Crystals of space group I4_1/amd with a given volume per atom

Among 11 crystals of space group I4_1/amd, one with a volume per atom of 10.99 Å³ within 0.60 Å³ is sought. PBE calculations in the unnamed plane-wave code treat one candidate at a time. The candidates and their mean atomic masses, known in advance:

| candidate | mean atomic mass (u) |
|---|---|
| Ta2Br | 147.3 |
| Mo2Te | 106.5 |
| Be2Si | 15.4 |
| As2Te | 92.5 |
| BP2 | 24.3 |
| SiS4 | 31.3 |
| InTe2 | 123.3 |
| F | 19.0 |
| W | 183.8 |
| ZnC2 | 29.8 |
| In2P | 86.9 |

In earlier results for crystals of space group I4_1/amd, those whose mean atomic mass is higher mostly have a larger volume per atom. The selection follows this rule, restricted to crystals of space group I4_1/amd.

Starting with Mo2Te, the calculated volume per atom is 19.89 Å³.

The next candidate, SiS4, has a lower mean atomic mass of 31.3 u and gives 20.20 Å³.

The result for SiS4 moved away from the target, against the rule of thumb, so the mean atomic mass is not all that counts. The search continues. The next candidate, Be2Si, has a lower mean atomic mass of 15.4 u and gives 11.23 Å³.

The search stops here, since this crystal meets the target. Total: three runs.